Finding the biaxial strain in the (0001) plane that gives TaWMoS6 (P3m1) a target strain normal to the plane

Which biaxial strain in the (0001) plane brings the strain normal to the plane of TaWMoS6 (P3m1) to −0.314 %, within 0.060 %? r2SCAN+D3(BJ) calculations in the unnamed plane-wave code give the answer. Runs are possible only at -1.5, -0.75, +0.75 and +1.5 %.

The first run, at −1.5 %, gives 0.645 %. Because a crystal that is stretched in a plane usually gets thinner across it, a value that is too high points to +0.75 % as the next setting. It gives −0.316 %.

The result is within tolerance, which ends the search after two runs. Exactly −0.314 % would lie at about +0.745 %, interpolated between runs.